Target in-plane stress for Ag5PS4Cl2 (Amm2): search over biaxial strain in the (010) plane

The biaxial strain in the (010) plane is sought at which Ag5PS4Cl2 (Amm2) has an in-plane stress of -0.522 GPa, to within 0.090 GPa. The in-plane stress is calculated with PBE using VASP 6.6.1. Runs can be performed at -1.6, -0.8, +0.8 and +1.6 %, and at no other setting.

Starting at -1.6 %, the calculation returns -0.978 GPa.

It is known that more stretching needs more tensile stress. As the value was too low, the search moved to +0.8 %, and the result was 0.419 GPa.

A straight line through the last two runs reaches the target at about -0.82 %. The nearest available setting is -0.8 %, which gives -0.473 GPa.

This lies within the tolerance of the target value, and the search ends here.